We look for a crystal with a minimum direct gap of 3.822 eV, within 0.300 eV, among 11 crystals that contain silicon, calculating one candidate after another with LDA in GPAW. Each structure had first been relaxed with HSE06, a separate method from that used for the calculations themselves.

The candidates and their known values of mean atomic mass are these:

\begin{tabular}{lrr}
\hline
candidate & structure & mean atomic mass (u) \\
\hline
BaSiF6 & R-3m & 35 \\
SiO2 & I-42d & 20 \\
AlSiP3 & Pnma & 30 \\
CaAu2SiS4 & I222 & 74 \\
Y2CdSiO6 & R-3 & 41 \\
SrAu2SiS4 & I222 & 80 \\
Cu2HgSiS4 & I-42m & 61 \\
CdSiP2 & I-42d & 51 \\
Y3Si5N9O & Pbcm & 31 \\
CdCuAgSiTe4 & I-4 & 103 \\
Li8SiSnO8 & Amm2 & 18 \\
\hline
\end{tabular}

Looking at earlier results for crystals that contain silicon, a higher mean atomic mass generally comes with a smaller minimum direct gap. This trend, limited to crystals that contain silicon, shapes the search. First up is SiO2: its minimum direct gap comes out at 6.689 eV. That is too high, so the next candidate should have a higher mean atomic mass: CdSiP2, with 51 u. It gives 1.244 eV. A straight line through the last two results puts the target at a mean atomic mass of about 36 u. The nearest of the remaining candidates is BaSiF6, at 35 u, and it gives 7.339 eV. A linear estimate from the two latest results places the target at about 44 u in mean atomic mass. Y2CdSiO6, at 41 u, is the closest remaining candidate, giving 3.958 eV. This crystal is the one the search set out to find.